The mean nearest-neighbour distance as a selection criterion for crystals of space group P6/mmm

The task is to find, among 12 crystals of space group P6/mmm, one with a mean nearest-neighbour distance of 2.3818 Å ± 0.0200 Å. Candidates are calculated one after another with PET-OMat-S in UPET. The table gives the known mean atomic mass of all candidates.

| candidate | mean atomic mass (u) |
|---|---|
| Hf | 178.49 |
| VGa2 | 63.46 |
| LaH2F | 39.98 |
| Ti | 47.87 |
| LaYCo6Sn4 | 88.02 |
| MgZrIr6Si4 | 115.10 |
| RuSn | 109.89 |
| Li2Pt | 69.65 |
| SrGa2 | 75.69 |
| NbCo6Ge6 | 67.87 |
| LaIr5 | 183.34 |
| CdC6 | 26.35 |

Among crystals of space group P6/mmm, a higher mean atomic mass has mostly gone together with a larger mean nearest-neighbour distance in earlier results. The search uses this as a guide. We start with LaIr5. Its mean nearest-neighbour distance comes out as 2.7359 Å. The value is too high. We move to a lower mean atomic mass and take MgZrIr6Si4 (115.10 u), which gives 2.5414 Å. Assuming a linear relation through the last two results, the target corresponds to a mean atomic mass of about 59.10 u. The remaining candidate closest to this is VGa2, with a mean atomic mass of 63.46 u, and it yields 2.5838 Å. The result for VGa2 moved away from the target, against the rule of thumb, so the mean atomic mass is not all that counts. The search continues. Since the value is too high, the next crystal should have a lower mean atomic mass. The choice is CdC6, at 26.35 u, and it yields 1.8231 Å. The straight line through the two latest results reaches the target at a mean atomic mass near 53.61 u, so Ti, at 47.87 u the nearest remaining choice, is calculated next. It gives 2.7064 Å. From the last two points, a straight line suggests a mean atomic mass of about 39.96 u. Among those left, LaH2F is closest at 39.98 u. Its result is 2.3744 Å. This value satisfies the tolerance, and the search among the crystals stops with this one.